Matching a specified volume per atom among crystals of space group C2/m

Objective: identify which of 14 crystals of space group C2/m has a volume per atom of 22.13 Å³, within 0.40 Å³. The volume per atom is calculated for one candidate at a time with PBE+D3(BJ) in VASP 6.6.1.

Candidates and their known mean atomic mass:

| candidate | mean atomic mass (u) |
|---|---|
| InBr3 | 89 |
| Bi4Se3S3 | 117 |
| SnTeSe | 108 |
| WMoTeSe3 | 107 |
| LuAuCl4 | 86 |
| Te | 128 |
| BiSbTeSe2 | 123 |
| BiS2 | 91 |
| AlCl3 | 33 |
| Sb6Te8S | 119 |
| Zr4Hf3SnS16 | 64 |
| NbSe2Br2 | 82 |
| ScSbS3 | 53 |
| Hf3Te2SeS3 | 107 |

Among crystals of space group C2/m, a higher mean atomic mass has mostly gone with a larger volume per atom in earlier results. The next candidate is chosen on this basis.

The first candidate is SnTeSe. Its volume per atom is 27.55 Å³.

The value is too high. Zr4Hf3SnS16, with its lower mean atomic mass of 64 u, is calculated next and yields 21.86 Å³.

The search is complete: the crystal sought has been identified after two runs.